Which of 16 gallium vacancies has a defect formation energy of 3.883 eV, within 0.400 eV? To answer this, I calculated the defect formation energy of one candidate after another with PBEsol in the unnamed plane-wave code.

Earlier calculations provide the outward shift of the neighbours for each candidate, as listed in the following table.

| candidate | crystal structure | defect | mean outward shift of neighbours (Å) |
|---|---|---|---|
| Ga2InP3 | P6_3mc | Ga vacancy (site 1 of 2), cell of 35 atoms | -0.3 |
| NbGa2SbO8 | Cm | Ga vacancy (site 2 of 2), cell of 35 atoms | 0.1 |
| AlGaS3 | R3c | Ga vacancy, cell of 39 atoms | 0.0 |
| TbYGa4 | P6/mmm | Ga vacancy, cell of 23 atoms | -0.2 |
| AlGa2In3N6 | Cm | Ga vacancy (site 2 of 2), cell of 35 atoms | 0.3 |
| GaInCu2O4 | P-3m1 | Ga vacancy, cell of 31 atoms | 0.2 |
| GaBSb2 | R3m | Ga vacancy, cell of 27 atoms | -0.3 |
| TaGa2SbO8 | Cmmm | Ga vacancy, cell of 23 atoms | 0.1 |
| Al2Ga2SnO8 | C2/m | Ga vacancy, cell of 38 atoms | 0.2 |
| Ga7InAs8 | Cm | Ga vacancy (site 3 of 7), cell of 31 atoms | -0.3 |
| ZrTi2Ga4 | I4/mmm | Ga vacancy, cell of 27 atoms | -0.1 |
| LaMgGa | P-62m | Ga vacancy (next to 6 La and 3 Mg), cell of 26 atoms | 0.0 |
| Ga3Co2Ir | P4/mmm | Ga vacancy (next to 8 Co and 6 Ga), cell of 23 atoms | 0.0 |
| Ga5PN4 | R3m | Ga vacancy (site 2 of 5), cell of 29 atoms | 0.3 |
| Ga3Pt2 | P-3m1 | Ga vacancy (11-fold site), cell of 29 atoms | -0.1 |
| AlGa2InO6 | Cm | Ga vacancy (6-fold site), cell of 29 atoms | 0.3 |

To choose among the candidates, I relied on earlier results for gallium vacancies: in these, the defect formation energy is mostly higher where the outward shift of the neighbours is larger.

For the first candidate, the Ga vacancy in TaGa2SbO8, the calculation gives 10.227 eV. Since the result exceeds the target, the next candidate has a smaller outward shift of the neighbours. I took the Ga vacancy in Ga2InP3 (-0.3 Å) and obtained 4.073 eV. The search therefore ends here, with this crystal as the one sought.